For La3NbO7 (Cmcm), we look for the strain along [100] under uniaxial stress that brings the volume per atom to 15.038 Å³, within 0.010 Å³. Each run uses PBE in VASP 6.6.1. The settings we can actually compute are -4.5, -3, -1.5 and 0 %, and that is the full list.

We start at -1.5 % and get 15.121 Å³.

Right now we are too high. Here the physics helps: stretching a crystal usually gives it more volume. That points us to -4.5 %, which gives 15.015 Å³.

Now the target sits between the results at -4.5 % and -1.5 %, so we run -3 %, which lies between them, and get 15.068 Å³.

No setting does the job. The neighbours -4.5 % and -3 % bracket 15.038 Å³, but both miss the tolerance. Of the two, -4.5 % gets nearest, with 15.015 Å³. Interpolating linearly between them, we would hit 15.038 Å³ at about -3.8 %.

Here are all the runs we just went through, in the order we made them.

```
strain (%)  volume per atom (Å³)
-1.5                      15.121
-4.5                      15.015
-3                        15.068
```